**Worked example: the biaxial strain in the plane normal to [001] at which GaN (wurtzite) reaches a given shortest interatomic distance**

At what biaxial strain in the plane normal to [001] does the shortest interatomic distance of GaN (wurtzite) reach 1.907 Å, to within 0.002 Å? We answer this with calculations using LDA in the unnamed plane-wave code. The calculations can be carried out only at the following settings: -3, -2.4, -1.8, -1.2 and 0 %.

A first calculation at 0 % yields 1.927 Å. Our value is too high at this stage. Since stretching a crystal usually moves its atoms apart, the next setting to try is −1.8 %, and it gives 1.907 Å. That result is close enough to the target of 1.907 Å, and the search ends after two runs.